Target: a density of 7.610 g/cm³ (tolerance 0.010 g/cm³) for HfVO4 (Pc), to be reached by adjusting the biaxial strain in the (001) plane. Method PET-OMat-S, code UPET. Only the settings -3, -2, -1 and 0 % are available for runs.

The search begins at 0 %, which gives 7.442 g/cm³. Stretching a crystal usually lowers its density. With the value too low, −1 % is the next setting, and it yields 7.522 g/cm³. The last two results, joined by a straight line, reach the target at about −2.1 %. At −2 %, the nearest available setting, the result is 7.604 g/cm³. This matches the target within tolerance. Three runs in total.